### Finding the share of Zr replaced by Hf that gives ZrO2 (P4_2/nmc) the volume per atom I want

The aim is to locate the share of Zr replaced by Hf for which the volume per atom of ZrO2 (P4_2/nmc) comes to 10.96 Å³ within 0.01 Å³, using PBEsol in the unnamed plane-wave code. Keep in mind that the available settings are limited to 0, 25, 50, 75 and 100 %.

At 75 %, the first result is 10.99 Å³. The value is above the target. With only one run there is no way to know which direction helps, so a second calculation at 25 % follows and yields 11.05 Å³.

Following a linear estimate based on the last two runs, the target lies near 100 %. The nearest available choice, 100 %, gives 10.96 Å³. That is within the tolerance of the target, so the search stops here.